# Locating a required volume per atom among crystals of four elements

Which of these 10 crystals of four elements reaches a volume per atom of 15.4 Å³, within 0.7 Å³? Candidates are calculated singly with PET-OMat-S in UPET.

For each candidate, the mean atomic mass is given:

```
candidate    structure  mean atomic mass (u)
Ti6VC2N5           R3m                    31
AlCuNCl            R3m                    35
NiPd2IrSi4          Pm                    72
Al2Ga2AsP3          Pm                    45
HfTaNbN3          I4mm                    82
Cd2GeSnAs4         I-4                    89
ScAlInN3          C2/m                    38
GaInAsP         Pmc2_1                    73
Ga4InSb2As3       Imm2                    86
ScGa2InN4         P3m1                    44
```

Use the trend found earlier for crystals of four elements: a higher mean atomic mass mostly means a larger volume per atom.

Calculating ScAlInN3 first yields a volume per atom of 11.0 Å³. This is too low, so a crystal with a higher mean atomic mass comes next: Al2Ga2AsP3, with a mean atomic mass of 45 u. It gives 21.5 Å³. The last two results, on a straight line, meet the target at a mean atomic mass of about 41 u. Nearest among those left: ScGa2InN4, 44 u, giving 13.6 Å³. After three runs, the search for 15.4 Å³ stops without a match. The results and the search rule require a mean atomic mass between 44 u and 45 u, and none of the remaining candidates lies in that interval. The nearest value found was 13.6 Å³, for ScGa2InN4.